**Screening crystals that contain lead for a target minimum direct gap**

The search covered 10 crystals that contain lead, and the aim was a minimum direct gap of 1.43 eV, within 0.09 eV. The minimum direct gap was obtained for each candidate in turn with LDA in Quantum ESPRESSO. The calculations started from structures that had already been relaxed with r2SCAN.

The table below lists the mean atomic mass of the candidates, which was known before the search began.

| candidate | mean atomic mass (u) |
|---|---|
| CsPbI2Br (P4/mmm) | 135 |
| HfSnPb2O6 (P4/mmm) | 81 |
| Pb3Se2S (P-3m1) | 135 |
| HfAl2PbO6 (P4/mmm) | 54 |
| PbHBrO (Pnma) | 76 |
| HfPbO3 (R3m) | 87 |
| Cs4CdPb3Br12 (Im-3m) | 111 |
| Cs2SnPbBr6 (Fm-3m) | 107 |
| Ba2TiPbO6 (Pmm2) | 63 |
| Ti4Pb2O9F2 (C2/m) | 46 |

In choosing among the candidates, use was made of earlier results for crystals that contain lead: those with a higher mean atomic mass had mostly shown a smaller minimum direct gap.

Starting with Pb3Se2S, the calculation gave 0.28 eV. Since the result was too low, the search moved to Cs2SnPbBr6, a crystal with a lower mean atomic mass of 107 u. Its value was 0.94 eV. A straight line through the two most recent results met the target at a mean atomic mass of about 86 u. Since HfPbO3 came nearest with 87 u, it was taken next and gave 3.00 eV. The search ended without a match. Taken together with the rule that had guided it, the results indicated that the desired crystal would have its mean atomic mass between 87 u and 107 u, yet none of the candidates still untried fell within that range. The nearest value obtained was that of Cs2SnPbBr6, at 0.94 eV.